Search over share of O replaced by S for a prescribed density of WO3 (P4/nmm)

Objective: find the share of O replaced by S at which the density of WO3 (P4/nmm) reaches 6.9 g/cm³ within 0.1 g/cm³. Each run is a PBEsol calculation in the unnamed plane-wave code. Runs are available only at the following settings: 0, 16.7, 50, 83.3 and 100 %.

First run: setting 16.7 %, result 5.6 g/cm³. Result too low. To establish the direction, the next run is at 50 %: 5.2 g/cm³. The value moved away from the target, so the setting is changed to the other side, 0 %. Result: 6.9 g/cm³. The tolerance is met. No further runs are made.